### Search among films that contain palladium by net spin moment per atom

Which of 9 films that contain palladium has a net spin moment per atom of 0.619 μB, within 0.020 μB, is determined by calculating the net spin moment per atom for one candidate at a time with PBE in VASP.

The mean nearest-neighbour distance of each candidate is known from earlier calculations and is listed below.

| candidate | crystal structure | film | mean nearest-neighbour distance (Å) |
|---|---|---|---|
| CePdBi(110) | half-Heusler | 12.1 Å | 2.8861 |
| Co2Pd(10-10) | P6_3/mmc | 7.2 Å | 2.4154 |
| Pd2Pt2Ru(100) | – | 8 Å, Ru at the surface | 2.6492 |
| NiPd(001) | Pmmn | 16.2 Å | 2.5399 |
| Ni5Pd(100) | C2/m | 6.2 Å | 2.5041 |
| Ni2Pd(101) | I4/mmm | 5.2 Å | 2.4606 |
| NiPdIr(0001) | – | 13 Å, Pd at the surface | 2.5912 |
| Ni3Pd(111) | Cu3Au type | 6.3 Å | 2.5182 |
| NiAu2Pd(110) | P4/mmm | 8.3 Å | 2.6685 |

For films that contain palladium, earlier results indicate that the net spin moment per atom is mostly smaller where the mean nearest-neighbour distance is larger. Candidates are chosen accordingly.

For Ni5Pd(100), the first candidate, a net spin moment per atom of 0.657 μB is obtained. With the result too high, Ni3Pd(111) is calculated next, as its mean nearest-neighbour distance of 2.5182 Å is larger. The value obtained is 0.628 μB. This result is close enough to 0.619 μB, and the crystal is taken as the one sought. In total, two runs were made.